**Screening crystals of space group P4/nmm for a specified elastic constant C44**

With PBE in the unnamed plane-wave code, 10 crystals of space group P4/nmm are calculated one at a time until an elastic constant C44 within 4.0 GPa of 24.5 GPa is found. The candidates and their mean nearest-neighbour distance, as obtained in earlier calculations, are set out below.

```json
[
  {"candidate": "LaZnSbS", "mean nearest-neighbour distance (Å)": 2.809},
  {"candidate": "BaClF", "mean nearest-neighbour distance (Å)": 2.864},
  {"candidate": "NbCr2WN2", "mean nearest-neighbour distance (Å)": 2.065},
  {"candidate": "ZrHfN2", "mean nearest-neighbour distance (Å)": 2.265},
  {"candidate": "ScInN2", "mean nearest-neighbour distance (Å)": 2.248},
  {"candidate": "CaClF", "mean nearest-neighbour distance (Å)": 2.574},
  {"candidate": "ZrCoP2", "mean nearest-neighbour distance (Å)": 2.440},
  {"candidate": "SrClF", "mean nearest-neighbour distance (Å)": 2.721},
  {"candidate": "ZrNiP2", "mean nearest-neighbour distance (Å)": 2.464},
  {"candidate": "ZrSnTe", "mean nearest-neighbour distance (Å)": 3.020}
]
```

Earlier results for crystals of space group P4/nmm show that those with a larger mean nearest-neighbour distance mostly have a lower elastic constant C44. This guides the choice of candidates.

First to be calculated is ZrNiP2, with 80.8 GPa.

Above target. Next: LaZnSbS, larger mean nearest-neighbour distance (2.809 Å). Result: 10.8 GPa.

A straight line through the last two results puts the target at a mean nearest-neighbour distance of about 2.741 Å. Of the remaining candidates, SrClF (2.721 Å) comes nearest, and it gives 23.8 GPa.

The crystal sought has thus been found, and the search is complete.